The question here is which of 13 crystals that contain germanium reaches a Debye temperature of 410 K, give or take 20 K. We calculated the Debye temperature one candidate at a time, using MACE-MPA-0+D3(BJ) in MACE. For each candidate, the volume per atom is known from previous calculations:

| candidate | volume per atom (Å³) |
|---|---|
| In2GeSnO7 (Cm) | 13.998 |
| Zr3TiNi4Ge4 (P-43m) | 16.064 |
| Hf2GeN2O3 (Cmc2_1) | 13.181 |
| Si3Ge6SnPb2 (P31m) | 25.294 |
| Al2SiGeO7 (Cm) | 10.591 |
| GeC2O6 (C2) | 9.439 |
| LaTaGe2O8 (I-4m2) | 12.791 |
| SiGeSn2O8 (Cmm2) | 10.441 |
| Al2GeO5 (Pnma) | 11.156 |
| Hg2GeSnP4 (I-4) | 23.578 |
| GeSiC2 (P-4m2) | 11.193 |
| MgZnSiGeO6 (Cc) | 11.209 |
| Hg2GeSnAs3P (P1) | 25.700 |

Our choice was guided by earlier results for crystals that contain germanium, where those with a larger volume per atom mostly have a lower Debye temperature.

1. First we calculated Al2SiGeO7: 688 K.
2. The value is above the target, so we picked Zr3TiNi4Ge4, which has a larger volume per atom (16.064 Å³). Its result is 426 K.

So this is the crystal we were looking for.